The target is a mean nearest-neighbour distance of 2.355 Å for TiAlGeN (P-6m2), with a tolerance of 0.001 Å. The setting varied is the pressure. Each run uses rev-vdW-DF2 in Quantum ESPRESSO 7.5. Calculations are available only at 0, 1.5, 3 and 6 GPa.

At 0 GPa, the first run gives 2.357 Å. A result that is too high calls for a change of setting. The change is chosen because pressure usually brings the atoms closer together. 1.5 GPa is taken next. It yields 2.351 Å. The search ends without a match. The results for the adjacent settings 0 GPa and 1.5 GPa bracket the target of 2.355 Å. Both miss the tolerance. The nearer result is 2.357 Å, from 0 GPa. A straight line between them crosses the target at about 0.5 GPa.